We want to find the pressure at which the volume per atom of Ni3Cu3Sn2 (Pm) reaches 12.621 Å³, within 0.040 Å³. We answer this with calculations using PET-MAD-S 1.6 in UPET. Only the following settings are possible for the runs: 0, 3, 6 and 9 GPa.

We start at 0 GPa. The result is 13.138 Å³. The value so far is too high. We know that pressure lowers the volume per atom. So the next run used 6 GPa. It gave 12.627 Å³. So the target of 12.621 Å³ is met within the tolerance. It took two runs.